For 13 crystals of space group C2 I look for a band gap of 5.3 eV, allowing 0.2 eV. The band gap is calculated in VASP 6.6.1 with HSE06, one candidate after another. Before these calculations I relaxed the crystal structures with a different method, r2SCAN.

The table below gives the known mean atomic mass of all candidates.

| candidate | mean atomic mass (u) |
|---|---|
| V2Pb3O8 | 65.50 |
| MgZn3Se2S2 | 55.31 |
| Sc2In2P3F3 | 46.95 |
| Si2SnO6 | 30.10 |
| Ba3CaPd2O6 | 63.41 |
| LuYSi2O7 | 39.28 |
| LaY3Ta2Nb2O16 | 50.39 |
| Cu4SiSn3P8 | 55.39 |
| Nb2Pb3O8 | 71.95 |
| Ta2Pb3O8 | 85.50 |
| Ga2In4Sb3As3 | 99.06 |
| Ga2In3Sb5 | 109.27 |
| In2CuAgTe2Se2 | 101.77 |

In earlier results for crystals of space group C2, crystals with a higher mean atomic mass mostly had a smaller band gap. I rely on this when picking the next candidate.

1. A first calculation, for Nb2Pb3O8, gives a band gap of 4.2 eV.
2. To bring the value up I take Ba3CaPd2O6, whose mean atomic mass of 63.41 u is lower. It yields 2.1 eV.
3. With Ba3CaPd2O6 the value moved the wrong way, which shows that mean atomic mass is not the only factor. I carry on. Since the result lies below the target, I choose a candidate with a lower mean atomic mass. It is Si2SnO6 (30.10 u), and the result is 5.3 eV.

This crystal fits 5.3 eV, and it ends the search after three runs.